Using the unnamed code with HSEsol, the change in volume per atom is calculated for one candidate at a time, to find which of 8 point defects in crystals that contain cobalt has a value of 1.19 %, within 0.08 %.

The distance to the site's neighbours of each candidate is already known from earlier calculations and is listed in the table below.

| candidate | crystal structure | defect | mean distance to neighbours (Å) |
|---|---|---|---|
| AlCo2Si2 | P-3m1 | Pt-doped, cell of 30 atoms | 2.54 |
| V3Co | Pm-3n | Cu-doped, cell of 32 atoms | 2.58 |
| ScZr3Co8 | R3m | Ti-doped, cell of 48 atoms | 2.77 |
| CoSn2 | I4/mcm | Ni-doped, cell of 24 atoms | 2.69 |
| CoSi2 | fluorite | Cr-doped, cell of 24 atoms | 2.42 |
| FeCo2Si | Heusler | Cu-doped, cell of 32 atoms | 2.43 |
| CoPtO2 | R-3m | In-doped, cell of 28 atoms | 2.07 |
| Hf4Co7Ge6 | Im-3m | Ir-doped, cell of 34 atoms | 2.52 |

Earlier results for point defects in crystals that contain cobalt show that those with a larger distance to the site's neighbours mostly have a lower value of the change in volume per atom. This was used to guide the choice of candidates.

The first candidate is In-doped CoPtO2, and its change in volume per atom comes out as 4.22 %.

The result lies above the target, so Ir-doped Hf4Co7Ge6 is tried next, as its distance to the site's neighbours is larger (2.52 Å). It gives 0.99 %.

The value is too low. The next choice is therefore Cu-doped FeCo2Si, which has a smaller distance to the site's neighbours of 2.43 Å, and its result is 0.39 %.

With Cu-doped FeCo2Si, the value moved away from the target instead of closer, which shows that the distance to the site's neighbours does not decide everything. The search therefore continues. Since the result is below the target, a crystal with a smaller distance to the site's neighbours is chosen next. This is Cr-doped CoSi2, whose distance to the site's neighbours is 2.42 Å, and it gives 1.17 %.

This matches the target of 1.19 % within the tolerance, so the search among the crystals ends here.